We calculate the density of 12 crystals of space group Pnma that contain phosphorus one by one with PBEsol in VASP 6.6.1 until one reaches 10.368 g/cm³ within 0.300 g/cm³.

The table below lists the mean atomic mass of each candidate, which is already known.

| candidate | mean atomic mass (u) |
|---|---|
| ZrRuP | 74 |
| Ni2P | 49 |
| CrCoP | 47 |
| LiCdPO4 | 31 |
| LiMnPO4 | 22 |
| LiHgPO4 | 43 |
| AlPO4 | 20 |
| LiNiPO4 | 23 |
| CoWP | 91 |
| MoP | 63 |
| Fe2P | 48 |
| Pd3P | 88 |

The search relies on earlier results for crystals of space group Pnma that contain phosphorus, in which a higher mean atomic mass mostly comes with a higher density.

1. We start with CoWP, which gives 12.775 g/cm³.
2. To bring the value down, we take ZrRuP, a crystal with a lower mean atomic mass of 74 u. The result is 8.258 g/cm³.
3. A linear estimate from the last two results suggests a mean atomic mass of roughly 82 u. The closest remaining candidate is Pd3P, with 88 u, whose calculation yielded 10.190 g/cm³.

With this result the crystal matches 10.368 g/cm³, and the search stops after three runs.